We look for a crystal among 12 crystals of four elements whose phonon-limited hole mobility at 300 K is 119 cm²/(V s), to within 8 cm²/(V s). Each candidate is calculated in turn with r2SCAN, using VASP. For the mobility, the bands were fitted to HSE06 in VASP, and the electron–phonon couplings come from a GGA in Quantum ESPRESSO. Previous calculations have established the effective hole mass of each candidate. These values are collected here.

| candidate | structure | hole mass (mₑ) |
|---|---|---|
| Al2InAsP2 | I-4m2 | 0.28 |
| MgZrTlIr | F-43m | 0.47 |
| YSc2InN4 | P4mm | 0.42 |
| Sc2AlInN4 | Cm | 0.57 |
| Al2GaAsP2 | I-4m2 | 0.28 |
| MgSnPbS3 | P3m1 | 0.24 |
| Ga3SbAsP | Imm2 | 0.12 |
| AlIn2AsP2 | I-4m2 | 0.21 |
| ZnAlAsSe | R3m | 0.28 |
| YSc2InN4 | P2/m | 0.44 |
| Al2InAsP2 | P3m1 | 0.29 |
| Al2BAsP2 | P3m1 | 0.32 |

The choice of candidates is guided by earlier results for crystals of four elements, in which a larger effective hole mass mostly came with a lower phonon-limited hole mobility at 300 K. A first calculation, for AlIn2AsP2, yields 311 cm²/(V s). Since the value is too high, the next candidate is Al2InAsP2 (P3m1), with a larger effective hole mass of 0.29 mₑ. Its result is 185 cm²/(V s). Following a straight line through the last two results, the target should lie near an effective hole mass of 0.33 mₑ. The closest remaining candidate, Al2BAsP2 at 0.32 mₑ, gives 235 cm²/(V s). This does not follow the rule of thumb: Al2BAsP2 takes the result away from the target. Other factors besides the effective hole mass play a part, and the search goes on. Since the value is too high, the next candidate is YSc2InN4 (P4mm), with a larger effective hole mass of 0.42 mₑ. Its result is 119 cm²/(V s). It matches the target of 119 cm²/(V s) within the tolerance, and the search stops after four runs.